# Finding the right minimum direct gap among films with (010) faces

The goal was to find, among 11 films with (010) faces, a crystal with a minimum direct gap of 2.065 eV, give or take 0.070 eV. Candidates were calculated one by one with PBE in VASP. Earlier calculations had already given the mean nearest-neighbour distance of each candidate, as listed below.

| candidate | crystal structure | film | mean nearest-neighbour distance (Å) |
|---|---|---|---|
| AlGaIn2Sb4(010) | Cm | 11.4 Å | 2.733 |
| Mg2CdHgTe4(010) | Cm | 7.0 Å | 2.789 |
| Al3AsP2(010) | Imm2 | 11.8 Å | 2.375 |
| Al2GaSbAs2(010) | – | 12 Å, Sb at the surface | 2.492 |
| Ga6As5P(010) | Cm | 12.1 Å | 2.435 |
| Sc2GeTe2Se2(010) | Imm2 | 8.7 Å | 2.682 |
| Sr2ZnWO6(010) | P2_1/c | 11.4 Å | 2.015 |
| GaAlSb2(010) | Pmc2_1 | 22.7 Å | 2.679 |
| TaNbO5(010) | P2_1/m | 5.8 Å | 1.875 |
| Ge2Sb2Te5(010) | Cm | 6.1 Å | 2.769 |
| Ga4InSb2As3(010) | Imm2 | 8.5 Å | 2.553 |

Earlier results for films with (010) faces showed that those with a larger mean nearest-neighbour distance mostly had a smaller minimum direct gap, and this guided the choice.

Ga4InSb2As3(010) was calculated first. Its minimum direct gap came to 0.357 eV. Since the value was below the target, TaNbO5(010) was tried next, with a smaller mean nearest-neighbour distance of 1.875 Å. The result was 2.513 eV. The last two points, on a straight line, placed the target at a mean nearest-neighbour distance of about 2.016 Å. Among those left, Sr2ZnWO6(010) with 2.015 Å came closest. Its result was 2.192 eV. The value was too high, pointing to a larger mean nearest-neighbour distance. The next candidate, Ga6As5P(010) with 2.435 Å, gave 1.003 eV. The result fell short, so a crystal with a smaller mean nearest-neighbour distance came next. Al3AsP2(010), at 2.375 Å, gave 1.656 eV. The search ended without a match. Judging by the results so far and the rule that had guided the search, the crystal we wanted should have had a mean nearest-neighbour distance between 2.015 Å and 2.375 Å, yet none of the untried candidates fell in that range. The closest result, after five runs, was that of Sr2ZnWO6(010), at 2.192 eV.